### Setting the volume per atom of GaInP2 (P3m1) by adjustment of strain along [0001] under uniaxial stress

This memo describes a search for the strain along [0001] under uniaxial stress at which GaInP2 (P3m1) has a volume per atom of 22.865 Å³, with a tolerance of 0.030 Å³. The calculations use PBEsol in Quantum ESPRESSO. Calculations are available only at the following settings: 0, +1.2, +2.4 and +3.6 %.

The search begins at 0 %, which gives 22.653 Å³. With the result too low, the next setting is chosen on the side indicated by physics: stretching a crystal usually gives it more volume. The run at +1.2 % returns 22.801 Å³. As the last step was in the right direction but too small, the setting is advanced to +2.4 %. The result is 22.969 Å³. The target of 22.865 Å³ lies between the results for the neighbouring settings +1.2 % and +2.4 %, but neither result is within the tolerance. The closest is +1.2 %, with 22.801 Å³. A straight line between the two results reaches the target at about +1.7 %.